This search looks for the pressure at which the change in volume per atom of AlRh (CsCl type) equals -0.8 %, with a tolerance of 0.1 %. The calculations are done with PET-OMAD-S in UPET 0.3.1. Calculations are available only at 1.5, 3, 4.5 and 6 GPa.

At 6 GPa, the starting point, the result is -2.9 %. A value too low at the extreme setting leaves settings on one side only. Of these, 3 GPa comes next. Its result is -1.5 %.

A linear estimate from the last two results puts the target near 1.5 GPa. The closest setting available, 1.5 GPa, gives -0.8 %. This is within the tolerance, and the search ends.